Screening crystals that contain scandium for a target maximum zone-centre phonon frequency without LO shift

Among 9 crystals that contain scandium, the aim is to find one with a maximum zone-centre phonon frequency without LO shift of 339 cm⁻¹, within 20 cm⁻¹. The maximum zone-centre phonon frequency without LO shift is calculated with PBEsol in the unnamed code, one candidate at a time. The volume per atom of every candidate is known from earlier calculations. The following table collects these values.

```
candidate,structure,volume per atom (Å³)
YScO3,R3c,12.6
Sr2ScRuO6,Fm-3m,12.5
Sc2BiP,P6_3/mmc,21.7
MgScGaSnN4,Pm,13.3
ScGaAu,P6_3mc,17.8
ScAl2B2N5,R3m,9.3
Sc7AlN8,C2/m,10.8
LaSc2N3,P-3m1,13.2
Sc3AgN,Pm-3m,16.8
```

Earlier results for crystals that contain scandium show that the volume per atom and the maximum zone-centre phonon frequency without LO shift mostly move in opposite directions. This trend guides the choice of candidates. For the first candidate, Sr2ScRuO6, the maximum zone-centre phonon frequency without LO shift is 819 cm⁻¹. Too high a value calls for a larger volume per atom. The candidate Sc2BiP, with 21.7 Å³, is calculated next and gives 337 cm⁻¹. This is the crystal that was looked for. No further candidate needs to be examined.